Which of 8 crystals of space group P3m1 that contain sulfur has a longitudinal speed of sound of 3.108 km/s, within 0.090 km/s? Longitudinal speed of sound is calculated one candidate at a time with PET-MAD-S 1.6 in UPET 0.3.1. From earlier calculations, the candidates have the following volumes per atom.

| candidate | volume per atom (Å³) |
|---|---|
| Mg3Zn3SeS5 | 21.6 |
| Hg2SeS | 28.0 |
| Mg3Zn3Se2S4 | 22.2 |
| MgZn2Cd3S6 | 22.9 |
| Zn4TeSeS2 | 22.5 |
| Zn4SeS3 | 20.4 |
| Hg6SeS5 | 26.7 |
| Cd2HgTe2S | 31.9 |

Earlier results for crystals of space group P3m1 that contain sulfur show that those with a larger volume per atom mostly have a lower longitudinal speed of sound. This guides the choice.

Run 1 is MgZn2Cd3S6, with longitudinal speed of sound at 4.657 km/s. To bring the result down, Hg2SeS was tried, having a larger volume per atom of 28.0 Å³. It gives 2.998 km/s. The last two results, joined by a straight line, reach the target at a volume per atom of approximately 27.7 Å³. The next candidate is therefore Hg6SeS5 (26.7 Å³), giving 3.041 km/s. This crystal lies within tolerance of the target, and the search is complete.